The question is simple to state: what pressure gives Nb2C (CdI2 type) a lattice parameter a of 3.092 Å, to within 0.002 Å? Calculations with PBEsol in GPAW 26.7.0 provide the answer. The settings at which I am able to carry out runs are 0, 3, 6 and 12 GPa.

At 0 GPa the calculation gives 3.106 Å. My result is too high at this point. Since pressure usually shortens the lattice parameters, the next setting should be 3 GPa. It gives 3.093 Å. With this I have reached 3.092 Å within the tolerance, after two runs in all.